Which of 10 crystals of space group I-42m that contain oxygen has a density of 6.60 g/cm³, within 0.20 g/cm³? To answer this, the density is computed with PBEsol, using the unnamed code, for one candidate at a time.

Before the search, the mean atomic mass of all candidates is known. The values are given below.

| candidate | mean atomic mass (u) |
|---|---|
| LaLuGa2O6 | 54.93 |
| Al4CN2O | 20.49 |
| LaYGa2O6 | 46.33 |
| LuScAl2O6 | 36.99 |
| LaLuAl2O6 | 46.38 |
| KNa2AsO4 | 28.00 |
| ScAl2GaO6 | 26.46 |
| LaLuIn2O6 | 63.95 |
| Ta3NbGa4O16 | 48.78 |
| LaScAl2O6 | 33.38 |

The choice is guided by earlier results for crystals of space group I-42m that contain oxygen, in which a higher mean atomic mass was mostly accompanied by a higher density.

The search begins with LaLuGa2O6, and the calculation gives 8.19 g/cm³. Since the result is above the target, a crystal with a lower mean atomic mass is chosen next. This is LaLuAl2O6, whose mean atomic mass is 46.38 u, and its result is 7.46 g/cm³. From the last two results, a linear estimate puts the target at a mean atomic mass of about 36.31 u. The best match among the remaining candidates is LuScAl2O6, with 36.99 u. It gives 6.43 g/cm³. Since this result is within the tolerance of the target value, the search among the candidates is complete.